Tuning the density of ScSi4Sn3 (Pm-3m) by biaxial strain in the (001) plane

For ScSi4Sn3 (Pm-3m), the density should reach 4.774 g/cm³, give or take 0.010 g/cm³. The setting varied is the biaxial strain in the (001) plane, and each run uses PBEsol in SIESTA. Runs are available only at the following settings: -1.5, -0.75, 0, +0.75 and +1.5 %.

The first calculation is done at 0 % and comes out at 4.884 g/cm³. So far the result is too high. It is known that stretching a crystal usually lowers its density, which points the search toward +0.75 %. That run gives 4.826 g/cm³. The last two runs, joined by a straight line, give an estimate of about +1.42 %. The next run therefore goes to +1.5 %, the nearest available setting, giving 4.769 g/cm³. So the answer is +1.5 %, which gives 4.769 g/cm³. It took three runs to get there.